## A target density among crystals of space group P6/mmm

The question is which of 9 crystals of space group P6/mmm reaches a density of 7.1 g/cm³, to within 0.7 g/cm³. Each candidate is calculated in turn using BLYP in the unnamed plane-wave code.

The following table gives the known mean atomic mass of each candidate.

| candidate | mean atomic mass (u) |
|---|---|
| Y | 88.91 |
| Sr | 87.62 |
| Lu | 174.97 |
| Sb | 121.76 |
| As | 74.92 |
| Si | 28.09 |
| Mg | 24.30 |
| Re | 186.21 |
| Pt | 195.08 |

The choice was guided by earlier results for crystals of space group P6/mmm, among which those with a higher mean atomic mass mostly also have a higher density.

1. The first calculation, for As, gives 5.9 g/cm³.
2. The result is below the target, so we choose a crystal with a higher mean atomic mass, namely Sr (87.62 u). It gives 2.6 g/cm³.
3. Against the rule of thumb, Sr gives a result further from the target. The mean atomic mass alone therefore does not decide the outcome, and the search goes on. Since the value is too low, the next candidate is Sb, with a higher mean atomic mass of 121.76 u. Its result is 6.6 g/cm³.

This crystal meets the target within the tolerance, which ended the search after three runs.